Using PBEsol in VASP 6.6.1, I searched for the biaxial strain in the (001) plane at which the calculated density of Ba2YCu3O8 (P4/mmm) equals 6.596 g/cm³ to within 0.010 g/cm³. Calculations can be carried out only at the following settings: -1, 0, +1 and +2 %.

My first run used 0 % and gave a value of 6.682 g/cm³.
The value obtained so far was too high. Since stretching a crystal usually lowers its density, I chose +2 % as the next setting, which gave 6.512 g/cm³.
A linear estimate from the last two runs places the target near +1.0 %. I therefore ran at +1 %, the closest setting available, and obtained 6.597 g/cm³.
With this value inside the tolerance, I stopped the search after three runs in total.